Calculations at the PBEsol level in VASP 6.6.1 are used here to find, one by one, which of 12 crystals that contain titanium has a density of states near the Fermi level of 0.779 states/eV per atom, within 0.030 states/eV per atom. Listed here is mean nearest-neighbour distance for the candidates, as found in earlier calculations.

| candidate | mean nearest-neighbour distance (Å) |
|---|---|
| TiTaSn2O6 (Pmm2) | 2.031 |
| Ti2NbCN2 (I4/mmm) | 2.114 |
| TiGe (P6_3/mmc) | 2.501 |
| TiTa2Mo3 (P4/mmm) | 2.746 |
| ScTi2BiO6 (R3) | 2.040 |
| TiHClO (Pmm2) | 1.642 |
| TiAl3 (Pmmm) | 2.711 |
| TiMo3 (R-3m) | 2.691 |
| Ti2Ta3 (I4/mmm) | 2.801 |
| TiAl2Ni3 (P-3m1) | 2.494 |
| TiAlCoCu (Pmmm) | 2.496 |
| Ti2NbO6 (C222) | 1.836 |

In earlier results for crystals that contain titanium, mean nearest-neighbour distance and density of states near the Fermi level mostly rise together: a larger mean nearest-neighbour distance goes with a higher density of states near the Fermi level. This guides the choice.

Starting with Ti2NbCN2, the calculation gives 0.345 states/eV per atom. Too low. Next is TiAl2Ni3, whose mean nearest-neighbour distance of 2.494 Å is larger, with a result of 0.389 states/eV per atom. The value lies below the target. A candidate with a larger mean nearest-neighbour distance is needed. TiTa2Mo3, at 2.746 Å, gives 1.080 states/eV per atom. Next, TiMo3 is chosen, since its mean nearest-neighbour distance of 2.691 Å lies nearest to the 2.636 Å given by a straight line through the last two results. It gives 0.788 states/eV per atom. The search is complete after four runs, since this crystal meets the target.